**Finding the pressure that gives InAuCl4 (C2/m) the wanted volume per atom**

The aim is to find the pressure at which InAuCl4 (C2/m) has a volume per atom of 25.647 Å³, to within 0.100 Å³. Each run uses PBE+D3(BJ) in GPAW. Calculations are available only at 0, 0.5, 1 and 2 GPa.

Run one is made at 2 GPa and gives 23.395 Å³. So far the result is too low. It is known that pressure lowers the volume per atom. The search therefore moves to 1 GPa, which gives 24.279 Å³. The last two runs, joined by a straight line, meet the target near -0.55 GPa. Of the available settings, 0 GPa is closest. It gives 25.689 Å³. This is within the tolerance, and the search ends.

The table gives every run in order of execution.

```
pressure (GPa)  volume per atom (Å³)
2                             23.395
1                             24.279
0                             25.689
```